The mean nearest-neighbour distance of ZnHgS2 (P3m1) is to be brought to 2.381 Å, within 0.001 Å, by choosing the pressure. Each run is a Stillinger-Weber calculation in LAMMPS. Only 0, 1, 2 and 3 GPa may be used as settings for the runs.

Run 1 at 0 GPa: 2.397 Å. The value so far is too high. Since pressure usually brings the atoms closer together, the next setting to try is 2 GPa, which gives 2.381 Å. The result agrees with the target of 2.381 Å within the tolerance, so no further runs are needed.